# Selecting from crystals that contain zirconium by formation energy

Among 10 crystals that contain zirconium, we look for a formation energy of −1.6201 eV/atom, give or take 0.0400 eV/atom. The candidates are calculated one after another using PBE+D3(BJ) in VASP. Earlier calculations give the mean nearest-neighbour distance of each candidate, listed below.

| candidate | structure | mean nearest-neighbour distance (Å) |
|---|---|---|
| ZrHfCl8 | P-1 | 2.39 |
| ZrHfTiTe6 | R3 | 2.81 |
| ZrHf2TiCl12 | P-31m | 2.49 |
| ZrPtS4 | P3m1 | 2.47 |
| ZrS2 | P2_1/c | 2.54 |
| ZrHfTiS6 | P3m1 | 2.50 |
| ZrHf2TiS8 | P2/m | 2.49 |
| ZrVTe2S2 | P3m1 | 2.56 |
| ZrF4 | Ccce | 2.13 |
| Zr2TiSe5S | Cm | 2.57 |

Earlier results give us a hint for crystals that contain zirconium. Those whose mean nearest-neighbour distance is larger mostly have a formation energy that is higher, so we pick candidates with that in mind.

For Zr2TiSe5S, the first candidate, we obtain −1.3048 eV/atom. Too high. We move to ZrHfTiS6, whose mean nearest-neighbour distance is smaller at 2.50 Å, and get −1.5654 eV/atom. With the result above the target, the next choice is ZrHf2TiS8, which has a smaller mean nearest-neighbour distance of 2.49 Å. Its result is −1.5993 eV/atom. With this result within the tolerance, we have found our crystal after three runs in total.